At what thickness of a film with (110) faces does CdTe (zinc blende) have a band gap of 1.462 eV, to within 0.030 eV? I find out with calculations in Quantum ESPRESSO, using PBE. For this question I am restricted to runs at 4.7, 7, 9.3 and 11.7 Å.

I start at 4.7 Å and obtain 1.919 eV. I began at an extreme setting, and the value came out too high. That leaves the settings on a single side, and of these I take 7 Å next. The result is 1.446 eV. With this value inside the tolerance, the search is complete after two runs.